At which pressure does the lattice parameter a of Sr2HfMnO6 (P4/mmm) reach 3.87 Å, within 0.01 Å? Calculations with PBEsol in VASP 6.6.1 answer this. We are restricted to the settings 0, 5, 10, 15 and 20 GPa, since these are the only ones for which calculations can be run.

The search starts at 0 GPa, where the calculation gives 3.99 Å. It helps here to recall that pressure usually shortens the lattice parameters. The value obtained so far is too high, so the next run uses 10 GPa, on the side this indicates, and yields 3.92 Å. A straight line through the last two runs reaches the target at about 17.1 GPa. The nearest setting available is 15 GPa, which gives 3.89 Å. A linear estimate from the last two runs places the target near 18.3 GPa. We take the nearest available setting, 20 GPa, and obtain 3.87 Å. This is close enough to the target, and no further run is needed.